We determine the biaxial strain in the (0001) plane at which CdPbTe2 (R-3m) has a mean nearest-neighbour distance of 3.1353 Å. The tolerance is 0.0008 Å. Calculations use PET-OMat-S as implemented in UPET 0.3.1. Calculations are available only at -0.5, 0, +0.5 and +1 %.

The initial setting is 0 %. It yields 3.1294 Å. The current result is too low. It is known that stretching a crystal usually moves its atoms apart. This points to +1 %, which yields 3.1403 Å. Fitting a straight line to the last two points gives roughly +0.54 %. The nearest setting we can use is +0.5 %. It returns 3.1351 Å. It matches 3.1353 Å within the tolerance. The search ends after three runs.